For GeSnS2 (Cm), the task is to find the biaxial strain in the (001) plane at which the density comes to 5.155 g/cm³, give or take 0.008 g/cm³. The runs were done with LDA in VASP. Keep in mind that we can only run the calculations at -1.5, -0.75, 0, +0.75 and +1.5 %, so the answer has to be one of those settings.

I started at 0 %, which gives 5.074 g/cm³. The current result is too low, and stretching a crystal usually lowers its density. Putting those two together, the next setting to try was -0.75 %. It gave 5.118 g/cm³. The last two points, joined by a straight line, hit the target at about -1.38 %. The nearest setting to that is -1.5 %, which comes out at 5.154 g/cm³. This is close enough to the target of 5.155 g/cm³, and the search ends after three runs.